Search for the shear strain between [110] and [001] that brings the mean nearest-neighbour distance of Sc3PbB (Pm-3m) to 2.5235 Å, within 0.0007 Å, using rSCAN calculations in VASP. Possible settings for the runs: 0, +1.5, +3 and +4.5 % only.

Began at 0 % and got 2.5323 Å. An end setting was used first and its value is too high. Only one side is left to search, and +1.5 % comes next, with 2.5287 Å. Drawing a straight line through the last two points puts the target near +3.7 %. The closest setting on offer is +3 %. Result: 2.5253 Å. Moving on in the same direction to +4.5 %, since the last step fell short, gives 2.5220 Å. Search ended without a match. The target (2.5235 Å) falls between the results for +3 % and +4.5 %, which are adjacent settings, yet both are outside tolerance. +4.5 % comes nearest with 2.5220 Å. Linear interpolation puts the target at roughly +3.8 %.